## Finding the pressure that gives TaVO5 (Pm) its target band gap

This memo tracks a search: for TaVO5 (Pm), what pressure brings the band gap to 1.462 eV within 0.010 eV? Each run uses r2SCAN in VASP. Structural relaxation was done separately and earlier, with PBE. The settings available for runs are 0, 5, 10, 15 and 20 GPa, and only those.

We start at 15 GPa and get 1.436 eV. This falls short of the target, but from one run the direction is unclear. A run at 5 GPa gives 0.880 eV. Since the result moved the wrong way, we go to the other side, at 20 GPa, and get 1.460 eV. Done. At 20 GPa the result is 1.460 eV, close enough to 1.462 eV, and it took three runs.